For 9 crystals of space group I4/mmm that contain silicon, the task is to find one whose mean nearest-neighbour distance equals 2.6097 Å within 0.0090 Å, by calculating the mean nearest-neighbour distance of single candidates in SevenNet 0.13.0 with SevenNet-0. The candidates and their previously known mean atomic masses are as follows.

```
candidate   mean atomic mass (u)
CrSi2                       36.1
LaNi2Si2                    62.5
YNi2Si2                     52.5
SrAg2Si2                    71.9
Co2Ni3Si10                  38.3
LaRu2Si2                    79.4
ScNi2Si2                    43.7
WSi2                        80.0
EuPd2Si2                    84.2
```

In earlier results for crystals of space group I4/mmm that contain silicon, the mean atomic mass and the mean nearest-neighbour distance mostly rise together: a higher mean atomic mass goes with a larger mean nearest-neighbour distance. This trend is used in selecting the next candidate.

ScNi2Si2 was calculated first and yielded 2.4059 Å. Being below the target, the result points to a higher mean atomic mass. For LaRu2Si2 (mean atomic mass 79.4 u), the calculation gave 2.5714 Å. As the last result is too low, EuPd2Si2, with a higher mean atomic mass (84.2 u), was calculated next and gave 2.6149 Å. With this result inside the tolerance, the search among the crystals was concluded after three runs.